Problem: find the strain along [1-100] under uniaxial stress for which the calculated density of CaZnFe4O8 (R3m) lies within 0.01 g/cm³ of 4.67 g/cm³. Method: SevenNet-0, in SevenNet. Only the following settings are available for runs: -4.5, -3, -1.5 and 0 %.

A first calculation at 0 % yields 4.59 g/cm³. Our current result is too low. We know that stretching a crystal usually lowers its density, and this tells us to move to -1.5 %. There the value is 4.61 g/cm³. We moved in the right direction, but not far enough. The next run, at -4.5 %, gives 4.67 g/cm³. That is within the tolerance, and the search is complete.

It helps to see all the runs together. The table gives them in the order in which they were done.

| strain (%) | density (g/cm³) |
|---|---|
| 0 | 4.59 |
| -1.5 | 4.61 |
| -4.5 | 4.67 |